## Searching among crystals that contain antimony for a crystal with a chosen formation energy

Among 8 crystals that contain antimony, one with a formation energy of -0.318 eV/atom within 0.060 eV/atom is sought. The calculations use MACE-MPA-0+D3(BJ) in MACE, one candidate at a time.

The mean atomic mass is already known for each candidate and is listed below.

```
candidate      structure  mean atomic mass (u)
Al3In3Sb5As         Pmm2                    92
Li3SbO4            P-43m                    26
LiInBiSb7Te14         Pm                   124
YbMg2Sb2           P-3m1                    93
InAlSb2            F-43m                    96
Sb4S3O3               C2                    63
Sb3AsTe4Se2          R3m                   111
ZrSb2H2O6          P-3m1                    39
```

For crystals that contain antimony, earlier results indicate that formation energy is mostly higher where mean atomic mass is higher. The search uses this to pick candidates. Starting with Li3SbO4, the calculation gives -1.579 eV/atom. Too low. Next is InAlSb2, whose mean atomic mass of 96 u is higher, with a result of -0.049 eV/atom. Joining the last two results by a straight line gives a mean atomic mass of about 84 u. Al3In3Sb5As, with 92 u, is nearest among those left and yields -0.087 eV/atom. Since the result is above the target, Sb4S3O3 is chosen next for its lower mean atomic mass of 63 u. Its result is -0.851 eV/atom. Closest so far is Al3In3Sb5As, at -0.087 eV/atom. Based on the results and the search rule, the wanted mean atomic mass lies between 63 u and 92 u, but none of the candidates still untried falls there. The search is therefore closed without a match.